A crystal with a chosen density of states near the Fermi level, picked from crystals of space group I-4m2

Target: a density of states near the Fermi level of 0.33 states/eV per atom, within 0.01 states/eV per atom. Candidates: 10 crystals of space group I-4m2. Each is calculated in turn with r2SCAN in GPAW 26.7.0. Before these calculations, all structures had been relaxed with PBEsol. The mean atomic mass is known for all candidates and is given here.

```
candidate  mean atomic mass (u)
ZrTiSe4                    75.8
Al2GaAsN2                  37.8
TaCoNiSi2                  70.9
CdTe                      120.0
Si3GeC2                    30.2
HgTe                      164.1
Si5C                       25.4
SiGe                       50.4
HfCoNiSi2                  70.5
GaSb                       95.7
```

Among crystals of space group I-4m2, those with a higher mean atomic mass mostly have a higher density of states near the Fermi level. The search uses this.

1. First candidate: Si3GeC2, with 0.18 states/eV per atom.
2. The result is below the target. HfCoNiSi2 has a higher mean atomic mass (70.5 u) and is tried next. It gives 0.40 states/eV per atom.
3. The last two results, joined by a straight line, point to a mean atomic mass of about 57.7 u. SiGe, at 50.4 u, is the closest left. It gives 0.34 states/eV per atom.

This crystal meets the target. Done.